**Finding a crystal with a wanted band gap among crystals of space group C2/m**

Goal of this workflow: among 11 crystals of space group C2/m, find one whose band gap is within 0.070 eV of 1.204 eV. The candidates are calculated one at a time in GPAW at the PBEsol level. The structures used here were relaxed beforehand with PBE. For every candidate the mean atomic mass is known in advance, as shown here.

\begin{tabular}{lr}
\hline
candidate & mean atomic mass (u) \\
\hline
Cd8Ni3Ir3 & 118.00 \\
LiCrO2 & 22.73 \\
Na3In2Cl5 & 47.59 \\
MnCdS2 & 57.87 \\
TiSi3O8 & 21.68 \\
Ba2RuSnO6 & 59.04 \\
WMoO6 & 46.97 \\
MgFeS2O8 & 22.69 \\
ZrHfSn2Se8 & 94.91 \\
Ni3Sn4 & 92.99 \\
TaW3Si8 & 79.76 \\
\hline
\end{tabular}

Earlier results for crystals of space group C2/m show that those with a higher mean atomic mass mostly have a smaller band gap. This guides which candidate to try next.

Our first calculation is for Ni3Sn4, with a result of 0.000 eV.

The result is below the target. Next is WMoO6, whose mean atomic mass is lower at 46.97 u, and it comes out at 0.207 eV.

We need to go up, so we try TiSi3O8, whose mean atomic mass of 21.68 u is lower. The calculation gives 1.709 eV.

The last two results, joined by a straight line, point to a mean atomic mass near 30.18 u. Running LiCrO2, whose mean atomic mass of 22.73 u is the nearest among those left, gives 1.330 eV.

This is where the search stops. Judging by the results and the guiding rule, a matching crystal would have a mean atomic mass somewhere between 22.73 u and 46.97 u. Among the candidates not yet tried, none lies there. The closest result so far is 1.330 eV, for LiCrO2.